The question is which biaxial strain in the (001) plane gives Zr4Hf3N7 (C2/m) a volume per atom of 12.22 Å³, to within 0.03 Å³, and it is answered by r2SCAN calculations in VASP 6.6.1. Here the available settings are 0, +1, +2 and +3 %, and results exist for no others.

The first run, at +3 %, gives 12.28 Å³.

The result up to now is too high. It is known that stretching a crystal usually gives it more volume, so the setting should be changed in that sense, and we therefore try +2 %, obtaining 12.13 Å³. Since no further setting lies between +2 % and +3 %, and neither of their results is within the tolerance of the target, no setting satisfies the condition. The closest is +3 %, which gives 12.28 Å³. Linear interpolation between the two results suggests that 12.22 Å³ would be met at about +2.6 %.